Which of 11 crystals that contain tungsten has a Fermi velocity of 4.175 ×10⁵ m/s, within 0.200 ×10⁵ m/s? The Fermi velocity is calculated with PBE+SOC in FLEUR MaX-R8.1, one candidate at a time. Structural relaxation had been carried out earlier with PBEsol, not with the method of these calculations.

The table below gives the known mean atomic mass of every candidate.

| candidate | structure | mean atomic mass (u) |
|---|---|---|
| TiW2 | CdI2 type | 139 |
| WGe2 | I4/mmm | 110 |
| TaWC2 | P-3m1 | 97 |
| Nb3W | P2/m | 116 |
| TaW3 | P4/mmm | 183 |
| WMo3 | P2/m | 118 |
| Ti3W | P2/m | 82 |
| WMoC2 | P-3m1 | 76 |
| TiAl2W | Pmmm | 71 |
| NbW2 | I4/mmm | 154 |
| Ru3W | Pmmm | 122 |

The choice is guided by earlier results for crystals that contain tungsten: in these, a higher mean atomic mass mostly accompanies a higher Fermi velocity. First, NbW2 is calculated, giving 7.893 ×10⁵ m/s. The result exceeds the target, so the search turns to a lower mean atomic mass. With Ti3W, whose mean atomic mass is 82 u, the value is 2.163 ×10⁵ m/s. A linear estimate places the target at a mean atomic mass of about 107 u. Among the remaining candidates, WGe2 is nearest with 110 u, and its result is 4.540 ×10⁵ m/s. Drawing a straight line through the two latest results gives a mean atomic mass of about 106 u. TaWC2, with 97 u, is closest among those left and yields 4.294 ×10⁵ m/s. This matches the target of 4.175 ×10⁵ m/s within the tolerance, so the search is complete.